I search for the biaxial strain in the (001) plane that gives Nb5Cu4Si4 (I4/m) a volume per atom of 14.53 Å³, within 0.01 Å³. The runs use MACE-MPA-0 in MACE 0.3.16. The available runs cover -0.5, 0, +0.5 and +1 %, with nothing in between.

I start at -0.5 % and get 14.37 Å³. The value so far is too low. Since stretching a crystal usually gives it more volume, I move to 0 %, which gives 14.45 Å³. A straight line through the last two results points to about +0.50 %. I run +0.5 %, the closest setting available, and it gives 14.53 Å³. This meets the target 14.53 Å³ within the tolerance, so no further runs are needed.